We look for a band gap of 2.95 eV, within 0.10 eV, among 10 crystals that contain potassium. One crystal is calculated at a time. The method is MS2, and the program is VASP. The input structures had been relaxed with PBEsol.

The mean atomic mass is already known for each candidate. It is listed below.

\begin{tabular}{lrr}
\hline
candidate & structure & mean atomic mass (u) \\
\hline
KLaHfBiO6 & F-43m & 66.15 \\
KScHf2O6 & P4/mmm & 53.70 \\
KHf2BiO6 & P4/mmm & 70.11 \\
KLaHf2O6 & P4/mmm & 63.10 \\
CsKPbO3 & P2\_1/m & 71.20 \\
KYHf2O6 & P4/mmm & 58.10 \\
KBa2Ta3O9 & P-3m1 & 66.71 \\
K3CoF6 & Fm-3m & 29.02 \\
KHgAs & P6\_3/mmc & 104.87 \\
KH2Br3O & Pc & 42.40 \\
\hline
\end{tabular}

Among crystals that contain potassium, a higher mean atomic mass usually goes with a smaller band gap. The search uses this to pick the next candidate.

First, KBa2Ta3O9 is calculated. It gives 0.00 eV.

The last result is too low. A lower mean atomic mass should help, so K3CoF6 (29.02 u) is calculated. It gives 2.90 eV.

This crystal is the one that was searched for.